We search 9 crystals of three elements for a longitudinal speed of sound of 3.803 km/s, within 0.100 km/s. One candidate is calculated at a time, with r2SCAN in the unnamed plane-wave code.

Below is the mean nearest-neighbour distance for each candidate. These values come from earlier calculations.

```
candidate,mean nearest-neighbour distance (Å)
Al6AsN5 (P31m),1.9372
SiSn3C4 (P-43m),2.0218
Si7Ge4Sn (Cm),2.3905
Al3GaP4 (Pm),2.3670
NbPO5 (P4/nmm),1.5940
Na2PdC2 (P-3m1),1.9485
TiAlRu2 (Heusler),2.6209
CsRbBr2 (P4/mmm),3.6361
ThOs2Ge2 (I4/mmm),2.6243
```

Among crystals of three elements, a larger mean nearest-neighbour distance mostly goes with a lower longitudinal speed of sound. Earlier results show this, and the search uses it.

Candidate 1 is Si7Ge4Sn, with a result of 6.476 km/s. Above the target, so we move to a larger mean nearest-neighbour distance. CsRbBr2 has 3.6361 Å and gives 2.627 km/s. This falls short. The next candidate, ThOs2Ge2, has a smaller mean nearest-neighbour distance of 2.6243 Å. Its result is 4.598 km/s. The search ends without a match. Based on the results so far and the search rule, the wanted crystal should have a mean nearest-neighbour distance between 2.6243 Å and 3.6361 Å. No untried candidate has a mean nearest-neighbour distance in that range. The closest result was for ThOs2Ge2, with 4.598 km/s.